The aim here is to find which of 10 crystals that contain sodium has a minimum direct gap of 3.70 eV within 0.10 eV, calculating the minimum direct gap with HSE06 in VASP for one candidate at a time.

Previous calculations supply the mean nearest-neighbour distance for all candidates, listed in the table that follows.

\begin{tabular}{lrr}
\hline
candidate & structure & mean nearest-neighbour distance (Å) \\
\hline
Na2AlBSe4 & I-4 & 2.32 \\
Na2HgSnTe2S2 & Fmm2 & 2.61 \\
NaO & P4\_2/mnm & 1.89 \\
NaMg2AlSe4 & I-42m & 2.49 \\
NaScS2 & R-3m & 2.66 \\
NaAlTe2 & I-42d & 2.74 \\
Na3PSe4 & I-43m & 2.51 \\
NaBeBi & P6\_3/mmc & 2.77 \\
NaAlHg2S4 & I-42m & 2.39 \\
Na3TeF & Pm-3m & 2.54 \\
\hline
\end{tabular}

Among crystals that contain sodium, a larger mean nearest-neighbour distance has mostly gone along with a smaller minimum direct gap in earlier results, which served as a guide in this search.

The first calculation, for NaMg2AlSe4, gives a minimum direct gap of 3.57 eV.

The value is too low, which points to a crystal with a smaller mean nearest-neighbour distance, and NaAlHg2S4, whose mean nearest-neighbour distance is 2.39 Å, yields 2.08 eV.

The result for NaAlHg2S4 moved away from the target, against the rule of thumb, so the mean nearest-neighbour distance is evidently not all that counts. The search goes on. To raise the value, the search moves to a smaller mean nearest-neighbour distance and takes NaO (1.89 Å), which gives 4.01 eV.

To bring the value down, the search moves to a larger mean nearest-neighbour distance and takes Na2AlBSe4 (2.32 Å), which gives 3.70 eV.

This crystal meets the target within the tolerance and ends the search.